This search covers 16 crystals that contain lutetium. It looks for a band gap of 2.9 eV, within 0.2 eV. Each run is a PBE calculation in CP2K 2026.2 for a single candidate. The mean nearest-neighbour distance of each candidate is known from earlier calculations. The values are listed below.

```
candidate	structure	mean nearest-neighbour distance (Å)
Lu2Y2S3O3	C2	2.28
LuScAl2O6	P-3m1	1.93
LuScF6	P2/m	2.16
LuScO3	R3m	2.10
LuNi2Ge2	I4/mmm	2.51
LuAlO3	P6_3/mmc	1.94
LuYBiAs	R3m	2.96
LuCo2SiGe	I4mm	2.41
LuFePO	P4/nmm	2.20
LuClO	P4/nmm	2.47
LuY3Mg2	C2	3.40
LuTaO4	Pmn2_1	1.93
Lu2SiGeO7	Cm	1.79
LuBO3	R-3c	1.56
LuScTa2O8	Cm	1.95
LuRh3B2	P6/mmm	2.36
```

Earlier results cover crystals that contain lutetium. Within this group, the band gap is mostly smaller when the mean nearest-neighbour distance is larger. This trend guides the next choice.

LuScAl2O6 is calculated first. It gives 3.8 eV. Too high. The next pick is LuScO3, whose mean nearest-neighbour distance is larger, at 2.10 Å. It gives 2.9 eV. The condition is fulfilled by this crystal. No further candidates are examined.